The aim was to find the biaxial strain in the (10-10) plane for which the minimum direct gap of Al3InO6 (R3) equals 3.66 eV to within 0.01 eV. To this end, PBE calculations were run with ABINIT 10.8.3. Only the settings -1.5, -0.75, 0, +0.75 and +1.5 % can be used for the runs.

The starting point was 0 %, for which 3.60 eV was found.

With the value below the target and only one run available, a second point was required. At -0.75 %, 3.66 eV was obtained. The value of 3.66 eV at -0.75 % satisfies the target. The search was ended after two runs.